The volume per atom of Al2Au (antifluorite) is to be brought to 18.38 Å³, with a tolerance of 0.02 Å³, by varying the biaxial strain in the (001) plane. All values are obtained from r2SCAN calculations in the unnamed plane-wave code. Only a limited set of settings is available for the calculations, namely -1, 0, +1 and +2 %.

A starting value of 18.09 Å³ is obtained at 0 %.

It is known that stretching a crystal usually gives it more volume. With the current value too low, the setting is therefore moved to +2 %, and 18.38 Å³ is obtained. This value is accepted, as it lies within the tolerance of the target.